Among 10 crystals of space group Cmce, we look for a crystal whose mean nearest-neighbour distance equals 2.624 Å within 0.050 Å. Each candidate is calculated in turn with PET-OMat-S in UPET. Each candidate's mean atomic mass, known in advance, appears in the table below.

| candidate | mean atomic mass (u) |
|---|---|
| Bi2TeO6 | 71.28 |
| Hf2Ni3Si4 | 71.71 |
| AlIn3P4 | 61.92 |
| Ca2RuO4 | 35.03 |
| La2Co3 | 90.92 |
| WBi2O6 | 77.53 |
| CoSi2 | 38.37 |
| Bi | 208.98 |
| LaBi2 | 185.62 |
| La2Ni3 | 90.78 |

Earlier results for crystals of space group Cmce show that those with a higher mean atomic mass mostly have a larger mean nearest-neighbour distance, and this trend guides the choice among the candidates.

Starting with Ca2RuO4, we find a mean nearest-neighbour distance of 2.078 Å.

This is too low, so we turn to a crystal with a higher mean atomic mass: La2Co3, with 90.92 u, gives 2.617 Å.

This crystal meets the requirement, and no further candidates need checking.